It is to be found which of 15 crystals that contain magnesium reaches a minimum direct gap of 4.8 eV to within 0.2 eV. For this, r2SCAN0 calculations in VASP are run on one candidate at a time. Prior to these calculations, all structures were relaxed with PBEsol. The following table gives the mean atomic mass, already known, for each candidate.

```json
[
  {"candidate": "Mg4Ta2O9 (P-3c1)", "mean atomic mass (u)": 40.2},
  {"candidate": "MgMoO4 (Cmcm)", "mean atomic mass (u)": 30.7},
  {"candidate": "CaMg3H8 (Immm)", "mean atomic mass (u)": 10.1},
  {"candidate": "SrMg2Bi2 (P-3m1)", "mean atomic mass (u)": 110.8},
  {"candidate": "MgWO4 (Cmcm)", "mean atomic mass (u)": 45.4},
  {"candidate": "MgPb2Se2S (Immm)", "mean atomic mass (u)": 104.8},
  {"candidate": "Mg2SiSnO6 (R3)", "mean atomic mass (u)": 29.1},
  {"candidate": "SrMg2As2 (P-3m1)", "mean atomic mass (u)": 57.2},
  {"candidate": "MgAlInO4 (R3m)", "mean atomic mass (u)": 32.9},
  {"candidate": "CaMg2Bi2 (P-3m1)", "mean atomic mass (u)": 101.3},
  {"candidate": "Mg5SeS4 (R3m)", "mean atomic mass (u)": 32.9},
  {"candidate": "Na2MgGeO4 (Pmm2)", "mean atomic mass (u)": 25.9},
  {"candidate": "RbLaMg4As4 (P2/m)", "mean atomic mass (u)": 62.1},
  {"candidate": "KMgSb (P4/nmm)", "mean atomic mass (u)": 61.7},
  {"candidate": "MgTiSe3 (R-3)", "mean atomic mass (u)": 61.8}
]
```

Earlier results for crystals that contain magnesium show that those with a higher mean atomic mass mostly have a smaller minimum direct gap. This trend is used to guide the choice of candidates.

A first calculation was made for KMgSb, giving 3.0 eV. The value is too low. The search moves to a lower mean atomic mass. For Mg5SeS4, with 32.9 u, the result is 4.9 eV. This crystal is therefore taken to be the one sought, and the search is concluded after two runs.